A target elastic constant C44 among crystals of space group Pm-3m

The task: find one of 9 crystals of space group Pm-3m whose elastic constant C44 is 16 GPa, within 3 GPa. We calculate candidates one by one with PET-OMat-S in UPET. The table below shows the volume per atom for each candidate, taken from earlier calculations.

```
candidate  volume per atom (Å³)
As                       20.379
Co3PbN                   12.188
ScRu3C                   13.559
SrEu3O4                  16.720
Sc3AlGe                  25.392
ZnMo3N                   13.735
AlFe3H                    9.967
Cr3GaN                   11.207
V3CdN                    12.998
```

Earlier data on crystals of space group Pm-3m show a trend. Those with a larger volume per atom mostly have a lower elastic constant C44. We let this trend guide the search.

First we calculate V3CdN. We get 43 GPa.

Too high. SrEu3O4 has a larger volume per atom, 16.720 Å³. Its result is 60 GPa.

SrEu3O4 breaks the rule of thumb. Its result moves away from the target. The volume per atom alone does not decide. We continue. We need a lower value, so we move to a larger volume per atom. As has 20.379 Å³ and gives 17 GPa.

So this crystal is the one we want. The search ends.